# Selecting among crystals that contain lead by band gap

This section follows a search through 10 crystals that contain lead for a band gap of 1.46 eV, with a tolerance of 0.10 eV, where each candidate was calculated in turn with PBEsol in FLEUR. The calculations start from structures that had already been relaxed with PBE.

The mean atomic mass, already known for each candidate, is listed in the following table.

| candidate | mean atomic mass (u) |
|---|---|
| Cs2Pb2Br3Cl3 (Amm2) | 102.6 |
| Ge2SnPb (R3m) | 117.8 |
| Co3PbC (Pm-3m) | 79.2 |
| TiSnPb2O6 (Fm-3m) | 67.7 |
| HfPbSO2 (P4/mmm) | 89.9 |
| SrTi2PbO6 (P4/mmm) | 48.7 |
| SnPbSe2 (R-3m) | 121.0 |
| SiPb (wurtzite) | 117.6 |
| MgPb2TeO6 (Fm-3m) | 66.2 |
| CsPbF3 (cubic perovskite) | 79.4 |

The choice of candidates was guided by a trend seen earlier for crystals that contain lead: where the mean atomic mass is higher, the band gap is mostly smaller.

Starting with TiSnPb2O6, the calculation yields 2.47 eV.

Since the result lies above the target, the next candidate has a higher mean atomic mass. It is HfPbSO2, at 89.9 u, and it gives 1.39 eV.

The value is close enough to 1.46 eV to identify this crystal as the one sought, after two runs.